## Target mean nearest-neighbour distance of W2MoSe3S3 (single layer) and the corresponding strain along the line at right angles to a shortest lattice vector under uniaxial stress

For W2MoSe3S3 (single layer), the strain along the line at right angles to a shortest lattice vector under uniaxial stress that brings the mean nearest-neighbour distance to 2.451 Å within 0.001 Å was sought through calculations with PET-MAD-S 1.6 in UPET. Only the values 0, +1.2, +2.4 and +3.6 % can be sampled in the calculations.

The search was begun at 0 %, where 2.444 Å was obtained. The result up to this point was too low. This, together with the fact that stretching a crystal usually moves its atoms apart, led to +1.2 % being calculated next, and 2.448 Å was obtained. According to a straight line through the two latest results, the target lies at about +2.1 %. At +2.4 %, the nearest possible setting, 2.451 Å was obtained. The target of 2.451 Å was thus met within the tolerance, and no further runs were made.

The calculations described above are collected in the table that follows, in the order in which they were made.

| strain (%) | mean nearest-neighbour distance (Å) |
|---|---|
| 0 | 2.444 |
| 1.2 | 2.448 |
| 2.4 | 2.451 |